In this section I look for the thickness of a film with (001) faces that brings the minimum direct gap of Na3SbS4 (I-43m) to 1.892 eV, within 0.010 eV, with calculations done in SIESTA at the LDA level. The geometries were not relaxed as part of these calculations, but had been relaxed beforehand with r2SCAN. Only the settings 7.1, 10.7, 14.2 and 17.8 Å were available for the runs.

A first run was made at 10.7 Å and gave 1.984 eV. The result is above the target, but with only one run it is not clear in which direction to change the setting, so I ran a second calculation at 7.1 Å, giving 2.134 eV. Because the last step was in the wrong direction, 14.2 Å, on the opposite side, was tried next, and it gives 1.957 eV. The previous step went the right way without getting far enough, and so the next run at 17.8 Å, further on, gives 1.891 eV. Since this result lies within the tolerance, the search was complete after four runs.